# Progress on finding the biaxial strain in the (001) plane that gives ZrHfO4 (P-4m2) the wanted maximum zone-centre phonon frequency without LO shift

We have been determining, by calculation with PBE in VASP 6.6.1, which biaxial strain in the (001) plane gives ZrHfO4 (P-4m2) a maximum zone-centre phonon frequency without LO shift of 619.64 cm⁻¹ to within 2.00 cm⁻¹. Only the settings -1, 0, +1 and +2 % were available for runs, and no values between them have been computed.

Our starting point was −1 %, where the calculation gave 661.63 cm⁻¹. Since the first result was too high and had come from a setting at the edge of the range, every remaining candidate lay on a single side of it. The search moved to 0 %, and this run gave 640.27 cm⁻¹. A linear estimate from the latest two points places the target at roughly +1.0 %, and the run at the nearest setting, +1 %, returned 619.99 cm⁻¹. This lies within the tolerance, so the search ended here after three runs.

The runs discussed in this report are summarised below, arranged in the order in which they were performed.

| strain (%) | max. phonon at Γ, no LO shift (cm⁻¹) |
|---|---|
| −1 | 661.63 |
| 0 | 640.27 |
| 1 | 619.99 |